Which biaxial strain in the (0001) plane yields the wanted mean nearest-neighbour distance in ZnCd2Te2Se (P3m1)

Which biaxial strain in the (0001) plane gives ZnCd2Te2Se (P3m1) a mean nearest-neighbour distance of 2.645 Å? A deviation of up to 0.001 Å is accepted. The mean nearest-neighbour distance is calculated with PBEsol in VASP. Only -0.75, 0, +0.75 and +1.5 % are open to calculation.

We start at 0 % and get 2.639 Å.

The result is too low, and stretching a crystal usually moves its atoms apart. So +0.75 % is the next setting. It yields 2.645 Å. This meets the target, 2.645 Å, within the tolerance. The search took two runs.